### Which thickness of a film with (110) faces gives NaF (rock salt) the electron affinity we want?

Calculations with PBEsol, run in GPAW, are used here to find the thickness of a film with (110) faces that brings the electron affinity of NaF (rock salt) to 1.247 eV within 0.006 eV. The calculations can only be run at a fixed set of settings: 6.6, 9.8, 13.1 and 16.4 Å.

The search opens at 16.4 Å, with a result of 1.222 eV. With the first run at a limit of the range and its value too low, the remaining candidates all lie on one side. Trying 9.8 Å next gives 1.275 eV. With the target somewhere between the runs at 9.8 Å and 16.4 Å, a calculation at 13.1 Å follows and yields 1.246 eV. With that, the target of 1.247 eV is met within the tolerance after three runs.